# Searching crystals of space group Cm for a chosen effective electron mass

Among 14 crystals of space group Cm, we search for one whose effective electron mass equals 0.12 mₑ to within 0.02 mₑ. Each candidate is calculated in turn with PBE in CP2K. The geometries were taken from an earlier relaxation with PBEsol.

As a starting point, the following table gives the minimum direct gap of each candidate, taken from earlier calculations.

| candidate | minimum direct gap (eV) |
|---|---|
| Ba3HfTi2O9 | 2.4 |
| YScInN3 | 1.0 |
| CaInTlN2 | 0.4 |
| B2PN | 1.2 |
| InBN2 | 0.9 |
| CaAlTlN2 | 1.4 |
| AlGaInAs3 | 0.6 |
| YSc3Ga2N6 | 2.0 |
| YAl4InN6 | 2.3 |
| Y2AlGaO6 | 3.9 |
| Zn3SnO4 | 1.5 |
| Al4SbAs3 | 0.9 |
| CaGaTlN2 | 0.7 |
| Al2InAs3 | 1.1 |

The choice of candidates is guided by earlier results for crystals of space group Cm, in which a larger minimum direct gap usually came with a larger effective electron mass. Starting with YScInN3, we obtain an effective electron mass of 0.33 mₑ. Being above the target, this result leads us to AlGaInAs3, which has a smaller minimum direct gap of 0.6 eV. The calculation returns 0.04 mₑ. From a linear estimate based on the last two results, the target should lie at a minimum direct gap near 0.7 eV. The nearest remaining candidate, CaGaTlN2 at 0.7 eV, gives 0.12 mₑ. Since this result falls within the tolerance, this is the crystal that was sought, found after three runs.